**Looking through crystals that contain tin to match a required formation energy**

Among 10 crystals that contain tin, the aim was to find one with a formation energy of −1.94 eV/atom, within 0.07 eV/atom. Each candidate was calculated separately with PBEsol in VASP 6.6.1. Before the search, the mean nearest-neighbour distance of each candidate was collected from earlier calculations:

```json
[
  {"candidate": "Ge2Sn2Se3S (R-3m)", "mean nearest-neighbour distance (Å)": 2.824},
  {"candidate": "K4SnS4 (P-43m)", "mean nearest-neighbour distance (Å)": 2.756},
  {"candidate": "SiGe2SnO8 (C2)", "mean nearest-neighbour distance (Å)": 1.719},
  {"candidate": "Sc2SnSe4 (I-4m2)", "mean nearest-neighbour distance (Å)": 2.667},
  {"candidate": "Ga3AgSn (R3m)", "mean nearest-neighbour distance (Å)": 2.734},
  {"candidate": "Cd3Au9Sn2Pb (R3)", "mean nearest-neighbour distance (Å)": 2.771},
  {"candidate": "HfRuSn2O6 (C2/m)", "mean nearest-neighbour distance (Å)": 2.079},
  {"candidate": "ZnSn2O5 (Cmcm)", "mean nearest-neighbour distance (Å)": 2.015},
  {"candidate": "Ni3Ag2Sn2 (Cm)", "mean nearest-neighbour distance (Å)": 2.507},
  {"candidate": "HgSnH2O4 (Pmc2_1)", "mean nearest-neighbour distance (Å)": 1.432}
]
```

For crystals that contain tin, earlier results had shown that a larger mean nearest-neighbour distance mostly went with a higher formation energy. The next candidate was chosen with this in mind.

First, ZnSn2O5 was calculated, giving a formation energy of −1.63 eV/atom.

This was too high, so a crystal with a smaller mean nearest-neighbour distance was chosen next: SiGe2SnO8, whose mean nearest-neighbour distance was 1.719 Å. It gave −1.91 eV/atom.

This crystal was therefore the one sought, found after two runs.